One candidate at a time, MACE-MPA-0 calculations in MACE 0.3.16 give the Young's modulus of 12 crystals that contain indium, until one reaches 71.41 GPa within 4.00 GPa. Known from earlier work, the volume per atom of each candidate is shown below.

```json
[
  {"candidate": "Ga2InC2 (I4/mmm)", "volume per atom (Å³)": 13.74},
  {"candidate": "In2SbP (P3m1)", "volume per atom (Å³)": 31.15},
  {"candidate": "CaIn2Se4 (I-42m)", "volume per atom (Å³)": 32.88},
  {"candidate": "In2CdGeP4 (I-42m)", "volume per atom (Å³)": 24.89},
  {"candidate": "In3AgP2Se2 (P-4m2)", "volume per atom (Å³)": 27.83},
  {"candidate": "GaInN2 (P3m1)", "volume per atom (Å³)": 13.83},
  {"candidate": "BaSrTaInO6 (I4/mmm)", "volume per atom (Å³)": 14.57},
  {"candidate": "LuGaIn2O6 (P-6m2)", "volume per atom (Å³)": 13.18},
  {"candidate": "GaIn4Sb4As (Cm)", "volume per atom (Å³)": 33.42},
  {"candidate": "AlGa2InSb4 (Pmm2)", "volume per atom (Å³)": 31.26},
  {"candidate": "Y3InO6 (Pc)", "volume per atom (Å³)": 14.06},
  {"candidate": "In2Cu2O5 (P6_3/mmc)", "volume per atom (Å³)": 13.16}
]
```

Earlier results for crystals that contain indium show that those with a larger volume per atom mostly have a lower Young's modulus. This guides the choice among the candidates.

We begin with In3AgP2Se2. Its Young's modulus comes out as 46.77 GPa. Too low. The next candidate should have a smaller volume per atom, so we take In2CdGeP4 (24.89 Å³). Its result is 68.07 GPa. After two runs, In2CdGeP4 gives 68.07 GPa and meets the target.